The aim is to find, among 10 films with (111) faces, one whose work function is 3.55 eV within 0.07 eV. Candidates are done one at a time, with PBEsol in the unnamed code. Earlier calculations give the mean nearest-neighbour distance for each candidate. They are listed below.

```
candidate       crystal structure                     film  mean nearest-neighbour distance (Å)
Th3Na(111)             Cu3Au type                    5.7 Å                                 3.32
Ac3La(111)                      –   9 Å, Ac at the surface                                 3.73
Al2Ag3(111)                     –  12 Å, Al at the surface                                 2.81
NbCd3(111)             Cu3Au type                    4.9 Å                                 2.80
Ga3InAu2(111)                   –  14 Å, In at the surface                                 2.65
Cu9Au5Pd6(111)                  –  11 Å, Pd at the surface                                 2.61
Th3Y(111)              Cu3Au type                   11.5 Å                                 3.42
Ag2Mo9(111)                     –  10 Å, Ag at the surface                                 2.62
Ti2Co3Pt3(111)                  –   8 Å, Pt at the surface                                 2.46
Ni6CuAg(111)                    –   8 Å, Ag at the surface                                 2.43
```

Among films with (111) faces, those with a larger mean nearest-neighbour distance mostly have a smaller work function. Earlier results show this. The search uses it.

First comes Al2Ag3(111), with a work function of 4.32 eV. The value is too high. So the next pick is Th3Na(111), whose mean nearest-neighbour distance is larger, at 3.32 Å. It gives 3.52 eV. This is the crystal sought. The search took two runs.